## Which biaxial strain in its plane brings the band gap of BN (single layer) to its target value

Our aim was to locate the biaxial strain in its plane at which BN (single layer) has a band gap of 4.47 eV, allowing a deviation of 0.01 eV, and we did this through a series of PBE calculations in GPAW. The calculations could only be carried out at 0, +1, +2 and +3 %, so the answer has to be read from these settings.

The search opened with a run at 0 %, which gave 4.67 eV. After the first run, made at an extreme of the range, came out too high, the direction of the search was fixed, and the following run at +2 % produced 4.51 eV. Since the previous step moved the right way without reaching the target, the next run was placed further on, at +3 %, giving 4.44 eV. The settings +2 % and +3 % are neighbours, and the target of 4.47 eV lies between their results, yet both miss it by more than the tolerance allows. The closest result came from +3 %, at 4.44 eV, and a linear interpolation suggests the target would be reached at about +2.6 %.

The following table gathers the runs covered so far and keeps them in the order in which they were done.

```
strain (%)  band gap (eV)
0                    4.67
2                    4.51
3                    4.44
```